# Selecting from crystals of two elements by transverse speed of sound

Using PBE in GPAW, we calculate the transverse speed of sound of 13 crystals of two elements one at a time until one reaches 0.9 km/s, within 0.1 km/s. For reference, the table lists the mean nearest-neighbour distance of each candidate, taken from earlier calculations.

```
candidate	structure	mean nearest-neighbour distance (Å)
SiGe	Pm	2.406
SnTe	rock salt	3.198
LaSe	rock salt	3.052
ZrBe5	P6/mmm	2.253
AlNi	R-3m	2.510
Li3In	Fm-3m	2.878
AgPd	P4/mmm	2.836
Li2La	P6/mmm	3.142
NiCu3	Cu3Au type	2.549
ScGa3	Cu3Au type	2.917
WO3	P4/nmm	1.830
ZnCd	WC type	2.901
TlI	CsCl type	3.705
```

Among crystals of two elements, a larger mean nearest-neighbour distance has mostly gone together with a lower transverse speed of sound in earlier results. This trend, which we apply only within crystals of two elements, guides our choice. For the first candidate, SnTe, the calculation gives 2.1 km/s. That is too high, so the next candidate should have a larger mean nearest-neighbour distance: TlI, with 3.705 Å, which gives 1.0 km/s. This crystal satisfies the target of 0.9 km/s, which ends the search.